Screening crystals of three elements for a given value of mean nearest-neighbour distance

One candidate at a time, PET-OMat-S calculations in UPET give the mean nearest-neighbour distance of 12 crystals of three elements, with the aim of reaching 1.95 Å within 0.03 Å.

The following table lists the candidates and their mean atomic masses, which are already known.

```
candidate,structure,mean atomic mass (u)
Au8SO3,P-42m,138
Cd3PbTe4,Amm2,132
Mn2CoSi,F-43m,49
Al4Sb3P,Pmm2,63
Al3GaP4,P-43m,34
LuPO4,P6_222,45
HfCrC2,P4/mmm,64
In5C3N,P6_3mc,69
Pt4BiSb7,R3,153
VCoO4,Cmmm,29
ZrVN2,P-6m2,43
TiSiN,I4_1md,30
```

In earlier results for crystals of three elements, a larger mean nearest-neighbour distance is mostly found together with a higher mean atomic mass. This helps in picking the next candidate.

1. The first result is that of VCoO4: 1.89 Å.
2. The result lies below the target. The next candidate therefore has a higher mean atomic mass: Al3GaP4, at 34 u, which gives 2.38 Å.
3. This is above the target, and TiSiN is chosen next for its lower mean atomic mass of 30 u. It yields 1.96 Å.

This is the crystal sought, since its result meets the target of 1.95 Å.